The aim is to establish the strain along [11-20] under uniaxial stress for which the minimum direct gap of Se (P3_221) lies within 0.005 eV of 0.471 eV. To this end, runs at several settings were made with PBE+D3(BJ) in GPAW. Calculations can be performed only at the following settings: -1.6, -0.8, 0, +0.8 and +1.6 %.

At -0.8 %, the starting point, the result is 0.440 eV. Being too low, this value calls for a second run, since the direction of change cannot be inferred from one result. At 0 % the value is 0.470 eV. This value lies within the tolerance, so no further runs are needed.